A crystal with a chosen band gap among crystals of space group Pm

Which of 13 crystals of space group Pm has a band gap of 0.72 eV, within 0.09 eV? We calculate the band gap for one candidate at a time, using TPSS in Quantum ESPRESSO 7.5. The structures used here come from an earlier relaxation with r2SCAN.

The following table lists the mean atomic mass of the candidates, which is already known.

| candidate | mean atomic mass (u) |
|---|---|
| YScBN3 | 31.12 |
| YScAlN3 | 33.81 |
| Sr2CaMgC4O12 | 23.98 |
| Ni2PtIrSi4 | 77.13 |
| HfTi3Si4 | 54.30 |
| RbAuH2S2 | 58.10 |
| Ni3PdSi4 | 49.35 |
| LiAuH2S2 | 45.01 |
| Mg3Zn5O8 | 32.99 |
| Zr3TiSi4 | 54.23 |
| Ti2V2PdSi3 | 48.54 |
| TaNbP2O10 | 35.41 |
| TiNb2MoS8 | 48.84 |

For crystals of space group Pm, earlier results show that the mean atomic mass and the band gap mostly move in opposite ways. So a higher mean atomic mass points to a smaller band gap. I chose candidates with this in mind. The search begins with YScBN3. Its band gap is 1.00 eV. That value is too high. We move to a higher mean atomic mass and take YScAlN3, whose mean atomic mass is 33.81 u. The result is 0.66 eV. This is within the tolerance. So this crystal is the one, found after two runs.